Goal: pick, from 11 crystals that contain silicon, a crystal with a volume per atom of 8.8 Å³ within 0.8 Å³. The volume per atom comes from PBE runs in VASP 6.6.1, one candidate at a time. The mean atomic mass is known beforehand for each candidate:

| candidate | mean atomic mass (u) |
|---|---|
| SiC2 (P6_3/mmc) | 17 |
| CoRu3Si4 (P4/mmm) | 59 |
| Si3B4 (Fm-3m) | 18 |
| Al3Si2I (P4/mmm) | 44 |
| BaSi (Cmcm) | 83 |
| SiSbSe (P3m1) | 76 |
| Si6Ge (Cmm2) | 34 |
| SiC2 (R-3m) | 17 |
| TiSi2 (Pmmm) | 35 |
| MnSi (P4/mmm) | 42 |
| HfSi2N2 (Fmmm) | 53 |

Earlier results for crystals that contain silicon show that a higher mean atomic mass mostly goes with a larger volume per atom. This guides the choice of the next candidate.

The search begins with Si6Ge. Its volume per atom comes out at 18.3 Å³. That is too high, so the next candidate has a lower mean atomic mass: SiC2 (P6_3/mmc), at 17 u. It gives 8.4 Å³. This crystal satisfies the target of 8.8 Å³ within the tolerance, and the search closes after two runs.